Calculations with PET-OMat-S in UPET, one candidate at a time, are used to find which of 10 crystals that contain cadmium has a Young's modulus of 54 GPa, allowing 1 GPa.

What earlier calculations tell us about the volume per atom of the candidates is summarised in this table.

```
candidate    structure  volume per atom (Å³)
CdHgSeS           Ima2                  28.4
Cd2Hg3Te4Se         Cm                  35.4
Cd4HgTe4Se         R3m                  35.1
ZnCd3SeS3         Ima2                  25.4
ZnCdSe2         Pmc2_1                  26.6
MgCdPCl           Pmm2                  27.4
ErYCdAg          F-43m                  24.9
Cd2TeS             R3m                  31.0
MgCd5Se4S2        P3m1                  28.1
Zn3CdHgS5          R3m                  22.6
```

For crystals that contain cadmium, previous calculations show that those with a larger volume per atom usually have a lower Young's modulus, and the search makes use of this trend.

For MgCdPCl, the first crystal tried, the result is 34 GPa. The value lies below the target. A smaller volume per atom is needed, and Zn3CdHgS5, with 22.6 Å³, gives 65 GPa. Following a straight line through the last two points leads to a volume per atom of about 24.3 Å³. The best match left is ErYCdAg, with 24.9 Å³, and the calculation returns 68 GPa. The result for ErYCdAg does not follow the rule of thumb and ends up further from the target. Clearly the volume per atom is not everything, and the search proceeds. Since the value is above the target, the search moves to a crystal with a larger volume per atom, namely ZnCdSe2 (26.6 Å³), which gives 52 GPa. Drawing a straight line through the two latest results suggests a volume per atom of roughly 26.4 Å³. The nearest remaining candidate is ZnCd3SeS3, at 25.4 Å³, which yields 54 GPa. This is within the tolerance of the target value, so this crystal is the answer.